YAl2InO6 (R32): adjusting the biaxial strain in the (0001) plane to obtain a set volume per atom

The aim of this part was to find the biaxial strain in the (0001) plane at which the volume per atom of YAl2InO6 (R32) reached 9.43 Å³, within 0.02 Å³. To answer this, calculations were run with PET-OMAD-S+D3(BJ) in UPET 0.3.1. Because runs were possible at -3, -2, -1 and 0 % only, the search was restricted to this set of settings.

The first run, at 0 %, gave 9.83 Å³.

At this point the value was too high. From physics, stretching a crystal usually gives it more volume. Following this, −1 % was run next and gave 9.69 Å³.

The last two runs, joined by a straight line, pointed to about −2.9 %. Since the nearest available setting was −3 %, the run was made there. It gave 9.43 Å³.

As this was close enough to 9.43 Å³, the search was finished.

Every calculation mentioned so far is shown in the table below, listed in the order in which it was run.

| strain (%) | volume per atom (Å³) |
|---|---|
| 0 | 9.83 |
| −1 | 9.69 |
| −3 | 9.43 |